### The density we want: a search through crystals that contain silver

The task is to find, among 13 crystals that contain silver, one whose density is 13.36 g/cm³, within 0.30 g/cm³. I calculate candidates one by one with AM05 in Quantum ESPRESSO. Each candidate's mean atomic mass, already known beforehand, is in the table below.

```
candidate           mean atomic mass (u)
NiAg3 (Cu3Au type)                  95.6
ZrZnCuAgSe4 (I-4)                   80.5
AgPt3 (Cu3Au type)                 173.3
Ag3Pt (Cu3Au type)                 129.7
BaAg2S2 (P-3m1)                     83.4
Ag2IBr (P4/mmm)                    105.6
Al2CuAg (P-6m2)                     56.3
AgI (rock salt)                    117.4
ZnAg3 (Cu3Au type)                  97.2
LiAg (CsCl type)                    57.4
TiAl2Ag (P-6m2)                     52.4
InAgO (P4/mmm)                      79.6
BaAg2Se2 (P-3m1)                   102.2
```

The choice follows a trend from earlier results for crystals that contain silver: a higher mean atomic mass mostly comes with a higher density.

For AgI, the first candidate, the density comes out at 7.17 g/cm³.

The result falls short, so a crystal with a higher mean atomic mass comes next. For AgPt3 (173.3 u) I get 18.94 g/cm³.

That is too high, so I take a crystal with a lower mean atomic mass next: Ag3Pt, whose mean atomic mass is 129.7 u. It gives 13.39 g/cm³.

This lies within the tolerance, so the search ends with this crystal after three runs.